Selecting among crystals of space group Pnma by mean nearest-neighbour distance

The aim is to find, among 10 crystals of space group Pnma, one whose mean nearest-neighbour distance equals 2.02 Å within 0.04 Å. Candidates are calculated one at a time with PBEsol, using VASP.

The candidates and their known mean atomic mass are as follows.

```
candidate  mean atomic mass (u)
Co2Ge                     63.50
Ba2CdO3                   72.51
CsPbCl3                   89.29
BaGaBO4                   40.27
PdSn                     112.56
Y2Se2O                    70.35
FeCo2B                    46.13
CsPbBr3                  115.96
SrSnS3                    60.50
CsPbI3                   144.16
```

For crystals of space group Pnma, earlier results indicate that the mean nearest-neighbour distance is mostly larger where the mean atomic mass is higher. This trend guides the search.

As the first candidate, PdSn has a mean nearest-neighbour distance of 2.66 Å. This is above the target, so a crystal with a lower mean atomic mass is next: Y2Se2O, with 70.35 u. It gives 2.45 Å. Since the result exceeds the target, the next candidate has a lower mean atomic mass. This is BaGaBO4 (40.27 u), which gives 1.68 Å. From the last two results, a linear estimate suggests a mean atomic mass of about 53.55 u. Among the remaining crystals, SrSnS3 (60.50 u) is closest, and its value is 2.63 Å. The linear estimate from the last two results places the target near a mean atomic mass of 47.51 u. The closest remaining candidate is FeCo2B, at 46.13 u, which yields 2.03 Å. This crystal is therefore the one sought, found after five runs.